The question is at which biaxial strain in the (0001) plane the volume per atom of LaGa2 (P6/mmm) reaches 23.961 Å³, within 0.020 Å³. Calculations with PBE in VASP answer it. Runs are available only at -0.5, 0, +0.5 and +1 %.

The first run, at 0 %, gives 24.122 Å³.

So far the result is too high. Because stretching a crystal usually gives it more volume, the search moved to -0.5 %. That run gave 23.957 Å³. This is within the tolerance of the target, so the search stops.